To find which of 11 crystals that contain titanium reaches a Young's modulus of 246 GPa within 5 GPa, we ran MACE-MPA-0 calculations in MACE 0.3.16, one candidate at a time. Earlier calculations had given the volume per atom for every candidate, as shown in the following table.

| candidate | volume per atom (Å³) |
|---|---|
| Ti2MnAl2FeNi2 (P-4m2) | 12.4 |
| TiFe3N (Pm-3m) | 10.7 |
| ZrTi2N3 (C2/m) | 10.6 |
| Nd2TiAlO6 (P4/mmm) | 11.5 |
| HfTiCN (P3m1) | 11.1 |
| SrTi2SnO6 (Fm-3m) | 12.3 |
| Ca2TiSnO6 (P4/mmm) | 12.6 |
| Ti4Pt4Si3Ge (P-43m) | 17.3 |
| ZrTi3VN5 (I4mm) | 10.1 |
| Ti3Mo2N5 (I4/mmm) | 9.8 |
| Hf2TiVN4 (P2/m) | 10.5 |

The choice followed earlier results for crystals that contain titanium, in which a larger volume per atom was mostly accompanied by a lower Young's modulus.

1. First calculated was Ti3Mo2N5, with a Young's modulus of 261 GPa.
2. Too high. The next candidate, Hf2TiVN4, had a larger volume per atom of 10.5 Å³ and came out at 309 GPa.
3. For Hf2TiVN4, the value moved away from the target, which showed that the volume per atom was not the only factor. We carried on with the search. Since the result was too high, we chose Ca2TiSnO6, with a larger volume per atom (12.6 Å³). Its result was 234 GPa.
4. A straight line through the last two results put the target at a volume per atom of about 12.3 Å³. The nearest remaining candidate was SrTi2SnO6 (12.3 Å³), which gave 247 GPa.

The result was within the tolerance, and the search ended with this crystal.